Our aim was to find a candidate among 14 films with (100) faces that contain oxygen with an electron affinity within 0.100 eV of 6.441 eV. The calculations were done one crystal at a time in GPAW 26.7.0 with PBE. Before these calculations, the crystal structures had been relaxed with PBEsol.

For each candidate, the band gap is known from previous calculations:

| candidate | crystal structure | film | band gap (eV) |
|---|---|---|---|
| Hf2SeO3(100) | – | 10 Å, Se at the surface | 0.775 |
| TiGeO4(100) | Pmn2_1 | 7.3 Å | 1.684 |
| SnSiO4(100) | Pmn2_1 | 8.9 Å | 0.356 |
| GeO2(100) | P4_12_12 | 7.4 Å | 2.737 |
| Hf3Sn2O10(100) | – | 9 Å, Sn at the surface | 0.559 |
| AlPO4(100) | I-4 | 10.1 Å | 3.908 |
| PbO2(100) | Pbcn | 5.1 Å | 0.518 |
| TiO2(100) | rutile | 6.9 Å | 2.047 |
| NbNO(100) | I4_1md | 3.9 Å | 1.878 |
| Hf3Ti2O10(100) | – | 9 Å, Ti at the surface | 1.576 |
| ZrHfO4(100) | P2_1 | 5.0 Å | 3.449 |
| TiSiO4(100) | Cmmm | 15.6 Å | 1.003 |
| Zr4HfO10(100) | I4/m | 8.0 Å | 0.739 |
| HfTiO4(100) | C2 | 9.7 Å | 3.124 |

Previous results for films with (100) faces that contain oxygen suggest that the band gap and the electron affinity tend to move in opposite directions: a larger band gap mostly means a smaller electron affinity. We let this guide our choice.

1. We started with TiO2(100), which gives 5.714 eV.
2. This is too low, so next we tried a crystal with a smaller band gap: TiSiO4(100), whose band gap is 1.003 eV. It gives 6.493 eV.

That is close enough, so this is the one.